Using LDA in SIESTA 5.4.2, I search for the biaxial strain in the (001) plane at which the strain normal to the plane of HfO2 (Pnma) equals −1.01 %, within 0.20 %. I can only run the calculation at the following settings: -2.4, -1.2, +1.2 and +2.4 %.

I start with a run at −2.4 % and obtain 2.01 %. My result is too high at this point. Since a crystal that is stretched in a plane usually gets thinner across it, the next setting should be +1.2 %. It gives −0.98 %. That is close enough to the target of −1.01 %, and I stop after two runs.